The task is to find the biaxial strain in the (001) plane that gives ScAl3 (Cu3Au type) an in-plane stress of 2.400 GPa, to within 0.300 GPa. The runs use PET-OMat-S in UPET 0.3.1. Calculations are available only at the following settings: -1.5, -0.75, +0.75 and +1.5 %.

The first run, at +0.75 %, gives 1.333 GPa.

The value so far is too low. Since more stretching needs more tensile stress, the next run moves to +1.5 %, which gives 2.585 GPa.

The result is close enough to the target of 2.400 GPa, and the search stops here.

Exactly 2.400 GPa would follow at about +1.389 %, interpolated between the runs.